At which strain along [010] under uniaxial stress does the volume per atom of YSc4InN6 (Cm) reach 11.798 Å³, within 0.010 Å³? Calculations with PBEsol in VASP 6.6.1 answer this. Calculations are available only at the following settings: -4.5, -3, -1.5 and 0 %.

A first calculation at -4.5 % yields 11.722 Å³.

The value so far is too low. Since stretching a crystal usually gives it more volume, the next run moves to -3 %, which gives 11.795 Å³.

The result is close enough to the target of 11.798 Å³, and the search stops here.